A transverse speed of sound to order: picking from crystals of space group P3m1

To find which of 13 crystals of space group P3m1 reaches a transverse speed of sound of 2.63 km/s, to within 0.07 km/s, the candidates go through PBEsol calculations in VASP one at a time.

We already have the mean atomic mass of each crystal, as listed here.

| candidate | mean atomic mass (u) |
|---|---|
| In4Sb2AsP | 101 |
| AlAgS2 | 50 |
| MgCdTeSe | 86 |
| Zn2Cd2TeS3 | 72 |
| Ga2InP3 | 58 |
| Zn3HgTe2S2 | 90 |
| Hg4TeS3 | 128 |
| Mg2HgAs2 | 80 |
| Al3SbAsP | 51 |
| HgCdTe2 | 142 |
| ScInO3 | 42 |
| GaIn2Sb3 | 111 |
| LuYO3 | 62 |

The search is guided by earlier results for crystals of space group P3m1, in which a higher mean atomic mass usually came with a lower transverse speed of sound.

First up is Mg2HgAs2, which gives 1.79 km/s. The value is below the target, so the next choice is ScInO3, with a lower mean atomic mass of 42 u, and it gives 2.64 km/s. This crystal meets the target, and the search stops here.